Searching among crystals that contain magnesium for a set value of effective electron mass

Among 12 crystals that contain magnesium, which one has an effective electron mass of 0.18 mₑ? The tolerance is 0.01 mₑ. Candidates are calculated one after another with PBEsol+D3(BJ) in GPAW. The crystal structures were relaxed beforehand with PBE. The minimum direct gap of each candidate is known from earlier calculations. The values are listed below.

```
candidate	minimum direct gap (eV)
SrMgCl4 (Cmc2_1)	4.7
MgZn2CdS4 (P3m1)	1.5
Mg2Zn2TeSe3 (Cm)	1.3
SrMg2Sb2 (P-3m1)	1.5
SrMg2Bi2 (P-3m1)	0.4
Mg3Cd3Te5Se (P3m1)	1.0
MgZnCd2O4 (Pm)	0.4
MgZnGa4O8 (F-43m)	2.7
Mg4Te3S (P-4m2)	2.0
MgSiAs2 (Pna2_1)	1.4
MgZn2CdS4 (Pm)	1.8
SrMg2As2 (P-3m1)	1.4
```

The choice of candidates follows a trend seen in earlier results for crystals that contain magnesium. In these, a larger minimum direct gap usually comes with a larger effective electron mass.

The search begins with SrMg2Bi2, which gives an effective electron mass of 0.03 mₑ.

The result falls short of the target. So we choose Mg4Te3S, whose minimum direct gap is larger at 2.0 eV. Its result is 0.20 mₑ.

From a linear estimate through the last two points, the target lies at a minimum direct gap of about 1.8 eV. MgZn2CdS4 (Pm), at 1.8 eV, comes closest and returns 0.17 mₑ.

This crystal meets the requirement. The search ends after three runs.